# How I found the strain along [001] under uniaxial stress for a chosen transverse strain in KNaAl2Te4 (I422)

I searched for the strain along [001] under uniaxial stress at which the transverse strain of KNaAl2Te4 (I422) comes to -0.444 %, with a tolerance of 0.060 %, running r2SCAN in the unnamed plane-wave code. For this I'm restricted to runs at -3, -1.5, +1.5 and +3 %.

I started at -3 % and got 0.637 %. At this point the value is too high. Since a crystal that is stretched in one direction usually shrinks across it, I moved to -1.5 %, which gave 0.298 %. A straight line through the last two runs reaches the target at about +1.8 %. The nearest setting I can use is +1.5 %, which gives -0.267 %. Linearly, the last two runs point to about +2.4 %. I used +3 %, the nearest available setting, which comes out at -0.486 %. That meets the target within the tolerance, after four runs.